Finding the biaxial strain in the (100) plane that gives Cu2SiSe3 (Cc) a target extinction coefficient at 589 nm

For Cu2SiSe3 (Cc), the biaxial strain in the (100) plane is varied until the extinction coefficient at 589 nm comes to 1.074 within 0.020. Runs use VASP 6.6.1 with r2SCAN. Only the settings 0, +1.5, +3 and +4.5 % are available for runs.

The first run, at +1.5 %, gives 0.885. The value is too low. With only one run the direction is unknown, so the next run probes +3 % and gives 1.038.

The last step went the right way but not far enough, so the next run is at +4.5 %, further on. It gives 1.086. The target is met at +4.5 %, with 1.086.